Which of 12 aluminium-doped crystals that contain carbon has a maximum gap near the Fermi level of 1.85 eV, to within 0.20 eV? To find out, the maximum gap near the Fermi level is calculated for one candidate at a time with PBEsol in VASP 6.6.1. For each candidate, the change in volume per atom has already been calculated. Those values are as follows.

| candidate | crystal structure | defect | change in volume (%) |
|---|---|---|---|
| SiPbC2 | P3m1 | Al-doped, cell of 36 atoms | 0.619 |
| LiC | Immm | Al-doped, cell of 32 atoms | 2.619 |
| ZrC | P6_3mc | Al-doped, cell of 36 atoms | -1.246 |
| ZrSiC2 | R3m | Al-doped, cell of 28 atoms | 1.046 |
| Si4SnC5 | Cm | Al-doped, cell of 30 atoms | 0.983 |
| C | diamond | Al-doped, cell of 32 atoms | 5.661 |
| SiC | P6_3mc | Al-doped, cell of 48 atoms | 0.670 |
| Si5SnC6 | Cm | Al-doped, cell of 24 atoms | 1.155 |
| CaMgC2O6 | R-3 | Al-doped, cell of 40 atoms | 1.890 |
| GeC3O8 | C2 | Al-doped, cell of 24 atoms | 15.475 |
| SiCO4 | P2_1 | Al-doped, cell of 24 atoms | 15.877 |
| Si3SnC4 | P-43m | Al-doped, cell of 32 atoms | -1.739 |

Previous results for aluminium-doped crystals that contain carbon suggest a useful rule: where the change in volume per atom is larger, the maximum gap near the Fermi level is mostly larger too. The search makes use of this.

First up is Al-doped C: its maximum gap near the Fermi level comes out at 3.22 eV.

That is too high, so the next candidate should have a smaller change in volume per atom: Al-doped Si5SnC6, with 1.155 %. It gives 1.84 eV.

This is the crystal being sought, so the search ends here.